**Adjustment of the density of Ba2TiSnO6 (P4/mmm) by variation of pressure**

For Ba2TiSnO6 (P4/mmm), the pressure was sought at which the density equals 6.954 g/cm³ to within 0.030 g/cm³, using LAMMPS with rigid-ion Morse. The runs are restricted to the settings 0, 4, 8 and 16 GPa.

The first run, at 16 GPa, gave 7.213 g/cm³. It is known that pressure raises the density. Because the current value is too high, 4 GPa was chosen next, and it yielded 6.798 g/cm³. A linear estimate from the last two results places the target near 8.5 GPa. The closest available setting is 8 GPa, which gave 6.946 g/cm³. The target of 6.954 g/cm³ is thereby met within the tolerance, and the search was stopped.